We search for the biaxial strain in the (100) plane at which the in-plane stress of P2Se5 (Fdd2) equals 0.43 GPa within 0.05 GPa, using PBEsol in GPAW. Runs can only be done at -2.4, -1.2, +1.2 and +2.4 %. Nothing in between is available.

The search begins at +1.2 %, with a result of 0.21 GPa. The value so far is too low. Since more stretching needs more tensile stress, the next run moves to +2.4 %, which gives 0.43 GPa. This meets the tolerance, which ends the search after two runs.